Finding the pressure at which GaInAs2 (P-4m2) reaches a target maximum zone-centre phonon frequency without LO shift

At which pressure does the maximum zone-centre phonon frequency without LO shift of GaInAs2 (P-4m2) reach 256.9 cm⁻¹, within 2.0 cm⁻¹? This section answers the question with PBEsol calculations in VASP 6.6.1. Calculations are available only at 0, 1.5, 3, 4.5 and 6 GPa.

The initial run is made at 4.5 GPa and gives 264.8 cm⁻¹. Since the result is too high and its dependence on the setting is not yet known, a second run follows at 3 GPa. It yields 256.5 cm⁻¹. The result is close enough to 256.9 cm⁻¹ to lie within the tolerance, so the search stops here. Interpolation between the runs places the exact value of 256.9 cm⁻¹ at about 3.07 GPa.